Among 12 crystals that contain vanadium, I'm looking for one whose elastic constant C11 comes to 254 GPa, within 10 GPa. Method: PET-OMat-S in UPET, one candidate per run.

Here is the volume per atom for each candidate, taken from earlier calculations.

```
candidate,volume per atom (Å³)
Zr2Ti2VN5 (R3m),10.458
VSi5C6 (P3m1),10.684
VCoNiSi3 (R3m),13.217
VCo2MoSb4 (P-6m2),18.473
KVSe2 (R3m),24.080
VAl3O6 (R3),9.254
Sr2VAlO6 (P4/mmm),11.432
Ta5V2SiC6 (R3m),11.460
VMoC (I-4m2),11.970
Nb3V2N5 (I4/mmm),10.265
NbVO4 (P-42_1m),11.629
VAlC2 (P6_3mc),11.819
```

Past results on crystals that contain vanadium point one way. A larger volume per atom usually comes with a lower elastic constant C11, and that helps decide what to try.

Starting with Sr2VAlO6, the calculated elastic constant C11 is 280 GPa.

Too high. Going to a larger volume per atom, I picked VMoC (11.970 Å³), which gives 470 GPa.

With VMoC, the result moved off target despite its volume per atom. The search goes on. To bring the value down, VCo2MoSb4 is taken next, since its volume per atom is larger (18.473 Å³). The result is 167 GPa.

Too low. Going to a smaller volume per atom, I picked VCoNiSi3 (13.217 Å³), which gives 258 GPa.

This result fits, so this crystal is the answer and the search ends.